The task was to find which of 8 crystals of space group Cmmm that contain fluorine had a band gap of 3.32 eV, within 0.09 eV. The band gap was calculated with r2SCAN in VASP for one candidate at a time.

For each candidate, the volume per atom was available from previous calculations. These values are listed here.

```
candidate   volume per atom (Å³)
Na2YTe2F                  28.536
Ca2OF2                    14.362
Na2YS2F                   21.823
Pb2OF2                    17.796
Sr2OF2                    16.957
Tl6SiGeF14                16.738
Y2PF3                     23.881
Na2YSe2F                  24.023
```

Among crystals of space group Cmmm that contain fluorine, earlier results indicated that the band gap was mostly smaller where the volume per atom was larger. The search was guided by this.

The calculation for the first candidate, Tl6SiGeF14, gave 3.92 eV. The result was above the target, and we moved to a larger volume per atom with Na2YS2F (21.823 Å³), which gave 1.91 eV. From the last two results, a linear estimate pointed to a volume per atom of about 18.256 Å³. Among the remaining candidates, Pb2OF2 was closest, with 17.796 Å³, and its result was 1.89 eV. Against expectation from the rule of thumb, the value for Pb2OF2 moved away from the target, so other factors besides volume per atom played a part. The search was continued. Since the value was too low, the next candidate had a smaller volume per atom. This was Sr2OF2, with a volume per atom of 16.957 Å³, and it gave 3.28 eV. That result matched 3.32 eV within the tolerance, so the search stopped after four runs.